At which biaxial strain in the (0001) plane does Si7SnC8 (P3m1) attain a band gap of 1.391 eV within 0.030 eV? I address this question with r2SCAN in VASP 6.6.1. Only the settings -2.4, -1.2, 0, +1.2 and +2.4 % could be computed, so the answer has to be chosen from among them.

I start at +1.2 % and obtain 1.282 eV. The value so far falls short of the target. To find the right direction, I make a second run at +2.4 % and find 1.386 eV. This is close enough to 1.391 eV to meet the tolerance, and I stopped there.